**SiC (P6_3mc): finding the right biaxial strain in the (0001) plane for a target mean nearest-neighbour distance**

Take SiC (P6_3mc). Which biaxial strain in the (0001) plane gives it a mean nearest-neighbour distance of 1.899 Å, to within 0.002 Å? We'll find out by running PBE in Quantum ESPRESSO. We can't pick any setting we like. We can run at 0, +1.2, +2.4 and +3.6 %, and only there.

At 0 %, the result is 1.894 Å. That's our starting point.

Right now we are too low. Here is the physics: stretching a crystal usually moves its atoms apart. That points to +2.4 %. The result is 1.905 Å.

Put a straight line through those two points. The target sits at roughly +1.1 %. We run +1.2 %, the nearest setting, and get 1.903 Å.

Look at 0 % and +1.2 %. They are next to each other, and 1.899 Å lies between their results. But neither is within the tolerance. +1.2 % is closer, with 1.903 Å. If we join the two results with a straight line, we reach 1.899 Å at roughly +0.7 %.